Tuning the basal-plane lattice thermal conductivity at 300 K of SiC (P6_3mc) through the strain along [0001] under uniaxial stress

Which strain along [0001] under uniaxial stress brings the basal-plane lattice thermal conductivity at 300 K of SiC (P6_3mc) to 380 W/(m K), give or take 5 W/(m K)? Runs with PBEsol in Quantum ESPRESSO settle it. The available runs cover -1.5, 0, +1.5 and +3 % and nothing in between.

A first run at −1.5 % returns 434 W/(m K).

The search began at one boundary of the settings, where the value proved too high. Moving to the only side left, it tries +1.5 % and finds 378 W/(m K).

The value meets the target of 380 W/(m K) within the tolerance. The search is complete after two runs.

An interpolation between the runs places exactly 380 W/(m K) near +1.39 %.